At which shear strain between [100] and [010] does HfO2 (P2_1/c) have an effective electron mass of 1.47 mₑ? A deviation of up to 0.01 mₑ is accepted. The search uses PBE calculations run in VASP. No runs can be made at settings other than 0, +1.8, +3.6 and +5.4 %.

The first setting is 0 %. It yields 1.44 mₑ.
Run 1 used the outermost setting. The value was below the target. Settings past this end do not exist. The search therefore continues inward with +3.6 %. This run gives 1.47 mₑ.
The condition is fulfilled. No further runs are needed.